Aim: find which of 8 crystals that contain tantalum reaches a density of states near the Fermi level of 0.76 states/eV per atom, give or take 0.05 states/eV per atom. Method PBEsol, program GPAW, one crystal at a time.

Table of volume per atom for the candidates, taken from earlier calculations:

| candidate | structure | volume per atom (Å³) |
|---|---|---|
| TaWSi2 | R-3m | 16.1 |
| TaNbN2 | Pmm2 | 10.6 |
| TaMoCN | R3m | 10.6 |
| TaNb | Cmmm | 17.6 |
| Ta4WCN4 | P3m1 | 10.6 |
| HfTaCrN3 | Imm2 | 10.3 |
| TaZnO3 | cubic perovskite | 12.4 |
| TiTa6 | R-3 | 17.5 |

For crystals that contain tantalum, earlier results suggest that the density of states near the Fermi level is mostly higher where the volume per atom is larger. I pick candidates on that basis. Run 1 is TaMoCN, giving 0.35 states/eV per atom. That is below the target. I move to a larger volume per atom and take TaZnO3 (12.4 Å³), which gives 0.35 states/eV per atom. Too low. I switch to a larger volume per atom, choosing TaWSi2 at 16.1 Å³: 0.74 states/eV per atom. This crystal meets the target of 0.76 states/eV per atom, and the search is over.